We sought the biaxial strain in the (0001) plane at which the band gap of TiSiC2 (P3m1) reaches 0.64 eV within 0.01 eV, using PBEsol calculations in Quantum ESPRESSO. Calculations are available only at the following settings: -0.8, 0, +0.8 and +1.6 %.

We began at 0 %, which yields 0.70 eV. As the result lies above the target and a single run does not indicate which way to proceed, we tried +1.6 %, which gives 0.79 eV. A straight line through the last two runs reaches the target at about -1.07 %. The nearest available setting, -0.8 %, gives 0.64 eV. This agrees with the target of 0.64 eV within the tolerance, and the search ends after three runs.